**The biaxial strain in the (001) plane at which Co2Ir (C2/c) reaches a given volume per atom**

The runs below search for the biaxial strain in the (001) plane that gives Co2Ir (C2/c) a volume per atom of 11.794 Å³, allowing 0.020 Å³ either way. They were done with PBE in VASP. Within this data set, results can only be looked up at -2.25, -1.5, -0.75 and 0 %.

The first run, at 0 %, gives 12.191 Å³. So far the value is too high. It is known that stretching a crystal usually gives it more volume. This points to -1.5 % as the next setting, and the run there gives 11.928 Å³. From a straight line through the last two points, the target lies at about -2.26 %. The run at -2.25 %, which is closest to that, gives 11.797 Å³. The result is within the tolerance, so the search stops here.